Searching crystals of space group P3m1 for a target transverse speed of sound

The aim was to find, among 10 crystals of space group P3m1, a crystal whose transverse speed of sound equals 2.86 km/s to within 0.05 km/s. Each candidate was calculated in turn using Stillinger-Weber in LAMMPS 22 Jul 2025.

The mean atomic mass, which is already known for every candidate, is listed below.

```
candidate   mean atomic mass (u)
Hg4Te2SeS                    146
CdHg4S5                      108
ZnCd5SeS5                     72
ZnHgSe2                      106
Cd8TeSe3S4                    87
Cd2TeSe                      108
Cd6TeS5                       80
Zn2HgTe3                     119
Hg2TeSe                      152
Zn6TeSe4S                     72
```

In previous work on crystals of space group P3m1, crystals with a higher mean atomic mass were found for the most part to have a lower transverse speed of sound. This observation informed the order in which candidates were examined.

The search started with CdHg4S5, yielding 1.96 km/s.

With the result below the target, the search moved to ZnCd5SeS5, whose mean atomic mass is lower at 72 u, and obtained 2.85 km/s.

As the value lies within the tolerance, this is the crystal sought, found after two runs.